The aim is to find the share of K replaced by Cs at which the mean nearest-neighbour distance of KI (rock salt) reaches 3.4964 Å, to within 0.0200 Å. Calculations with PBEsol in VASP are used for this. The available settings are limited to 0, 25, 50, 75 and 100 %.

First run: 3.8239 Å at 100 %.

Too high at the first, end-of-range setting. That leaves settings on one side only. The next, 50 %, gives 3.6960 Å.

The direction is right, the step too small. A run further on, at 25 %, yields 3.6137 Å.

Not yet far enough, so the search continues to 0 %, which gives 3.5073 Å.

That meets the target of 3.4964 Å within the tolerance, and the search stops after four runs.